Target: a minimum direct gap of 2.451 eV, within 0.200 eV. Candidates: 8 crystals of three elements. Method: HSE06 in VASP 6.6.1, one candidate per run. The structures used here come from a prior relaxation with PBE. Candidates, with their mean atomic mass as already known:

```
candidate,structure,mean atomic mass (u)
Ga4B3P7,Cm,37.7
ScAlO3,C2/m,24.0
Pb3Se2S,P-3m1,135.3
MgCO3,Pnma,16.9
VTl3Se4,I-43m,122.5
BaPSe3,P2_1/c,81.0
Ga3Sb2P,I-4m2,80.6
GeSnO4,I-4m2,42.6
```

The search is guided by earlier results for crystals of three elements, in which a higher mean atomic mass mostly came with a smaller minimum direct gap.

The calculation for BaPSe3 comes first and yields 3.136 eV. The result exceeds the target. Next comes VTl3Se4, whose mean atomic mass is higher at 122.5 u. Result: 2.427 eV. The crystal meets the criterion, so no further candidate is needed. Total: two runs.